Selection of selenium vacancies with a given defect formation energy

The aim is to find, among 12 selenium vacancies, one with a defect formation energy of 2.945 eV within 0.100 eV. Candidates are calculated one after the other with PBE+D3(BJ) in VASP 6.6.1. Values of the maximum shift of a host atom for all candidates were available from earlier calculations and are collected below.

```
candidate   crystal structure                                      defect  max. shift of a host atom (Å)
W3MoSe6S2                P3m1  Se vacancy (site 3 of 6), cell of 35 atoms                            0.1
Ti2Se3S                  P3m1  Se vacancy (site 2 of 3), cell of 23 atoms                            0.1
Hf4TeSe6S                  Pm  Se vacancy (site 2 of 6), cell of 23 atoms                            0.1
ZrHf3Se3S5                 Pm  Se vacancy (site 3 of 3), cell of 35 atoms                            0.4
Hf2TeSe2S                P3m1  Se vacancy (site 1 of 2), cell of 23 atoms                            0.0
TiMoSeS3                 P3m1                Se vacancy, cell of 23 atoms                            0.5
TaSeS                    P3m1  Se vacancy (site 4 of 4), cell of 35 atoms                            0.6
HfTi4Se10               P-3m1  Se vacancy (site 2 of 5), cell of 44 atoms                            0.3
ZnPbTeSe                  R3m                Se vacancy, cell of 27 atoms                            1.5
TiSn2Se3S3               P3m1  Se vacancy (site 3 of 3), cell of 35 atoms                            0.7
WMo3Se8                  Pmm2  Se vacancy (site 1 of 4), cell of 23 atoms                            0.1
TiMoSe2S2               P-6m2                Se vacancy, cell of 23 atoms                            0.1
```

The choice is guided by earlier results for selenium vacancies, in which a larger maximum shift of a host atom mostly coincides with a lower defect formation energy.

The first candidate is the Se vacancy in HfTi4Se10, with a defect formation energy of 2.397 eV. The result falls short of the target. The next candidate therefore has a smaller maximum shift of a host atom: the Se vacancy in Hf2TeSe2S (0.0 Å), which gives 3.986 eV. The result exceeds the target. The next candidate therefore has a larger maximum shift of a host atom: the Se vacancy in W3MoSe6S2 (0.1 Å), which gives 3.000 eV. This crystal satisfies the tolerance and is the one looked for, and the search concludes after three runs.